Runs with PBEsol in VASP are used to find the pressure that brings the Fermi velocity of VC (rock salt) to 4.98 ×10⁵ m/s, within 0.01 ×10⁵ m/s. Calculations are available only at 0, 3, 6 and 12 GPa.

The first result, at 0 GPa, is 4.80 ×10⁵ m/s. Too low at the end of the range: the first run leaves only one side to search. Running 3 GPa next gives 4.85 ×10⁵ m/s. Through the last two results, a straight line meets the target at about 10.8 GPa, so the next run is at 12 GPa. It gives 4.99 ×10⁵ m/s. This meets the target of 4.98 ×10⁵ m/s within the tolerance after three runs.

All runs described above are collected here in order.

<table>
<tr><th>pressure (GPa)</th><th>mean Fermi velocity (×10⁵ m/s)</th></tr>
<tr><td>0</td><td>4.80</td></tr>
<tr><td>3</td><td>4.85</td></tr>
<tr><td>12</td><td>4.99</td></tr>
</table>